**Matching a wanted minimum direct gap within crystals that contain phosphorus**

Which of 10 crystals that contain phosphorus has a minimum direct gap of 1.9 eV, within 0.1 eV? We calculate the minimum direct gap one candidate at a time with G0W0@PBE in ABINIT. Before these calculations, all structures were relaxed with a different method, PBE. The table below lists the mean atomic mass of each candidate, which is already known:

```
candidate	structure	mean atomic mass (u)
Li3LaBiP	P3m1	66.61
LiBeP	P4/nmm	15.64
BP	zinc blende	20.89
Li3LaSbP	P3m1	52.08
InP	wurtzite	72.90
B3SbAsP	P3m1	43.35
AlPO4	I-4	20.33
Li3LaAsP	P3m1	44.27
Al2SbP	P3m1	51.67
Al2GaP3	P3m1	36.10
```

For crystals that contain phosphorus, earlier results link a higher mean atomic mass to a smaller minimum direct gap in most cases. Candidates are picked with this in mind.

Starting with AlPO4, we obtain 8.7 eV.

The result exceeds the target. We move to a higher mean atomic mass and take InP (72.90 u), which yields 1.1 eV.

A linear estimate from the last two results gives a mean atomic mass of about 67.37 u. The closest remaining candidate is Li3LaBiP, at 66.61 u, which yields 1.3 eV.

The straight line through the last two results reaches the target at a mean atomic mass of about 47.74 u. Next is Li3LaAsP, whose mean atomic mass of 44.27 u is nearest, and the result is 1.4 eV.

Too low. The next choice is B3SbAsP, whose mean atomic mass of 43.35 u is lower, and its result is 1.9 eV.

With this, the crystal that was looked for is found.